The question here concerns MgTiNi2Sb2 (I-42d): what share of Sb replaced by Te brings its lattice parameter a to 5.9979 Å, give or take 0.0005 Å? Calculations with PET-OMat-S, carried out in UPET 0.3.1, provide the answer. The calculations, however, can only be carried out at 0, 6.25, 12.5 and 25 %, and at no other settings.

Starting at 25 %, we obtain 6.0070 Å. The first run already used a setting at one end of the available range, and its value came out too high. Only settings on one side of it are therefore left to try, so the search moves on to 12.5 %, which gives 6.0025 Å. The direction was correct but the step not large enough, so we continue to 6.25 %, which gives 6.0001 Å. If the last two results are joined by a straight line, the target falls at about 0.5 %. The closest setting on offer is 0 %, which gives 5.9978 Å. The result is close enough to the target value of 5.9979 Å to fall within the tolerance, and the search is complete after four runs.